### Search for a target mean nearest-neighbour distance among crystals that contain oxygen

For 11 crystals that contain oxygen, the question is which one reaches a mean nearest-neighbour distance of 1.993 Å within 0.010 Å. One candidate after another is calculated with PET-OMat-S, using UPET.

The mean atomic mass is already known for every candidate and is listed below.

| candidate | structure | mean atomic mass (u) |
|---|---|---|
| CdCu2O3 | I-4m2 | 47.92 |
| Fe2CoO4 | spinel | 33.52 |
| MnZnNiO4 | Imma | 34.72 |
| KClO4 | F-43m | 23.09 |
| CrFe3O6 | R3 | 31.55 |
| AlCo4SiO8 | F-43m | 29.91 |
| BaSrZrHfO6 | P4/mmm | 59.07 |
| HfSn3O8 | P2 | 55.22 |
| RuSbO3 | P4mm | 54.17 |
| LiNiO2 | P4/mmm | 24.41 |
| CaCO3 | R-3c | 20.02 |

Previous results show a trend within crystals that contain oxygen: a higher mean atomic mass mostly goes with a larger mean nearest-neighbour distance. The search uses this to choose.

First in line is Fe2CoO4. Its calculated mean nearest-neighbour distance is 2.021 Å. This is too high, so a crystal with a lower mean atomic mass comes next: CrFe3O6, whose mean atomic mass is 31.55 u. It gives 1.990 Å. This crystal is therefore the one sought, and the search ends.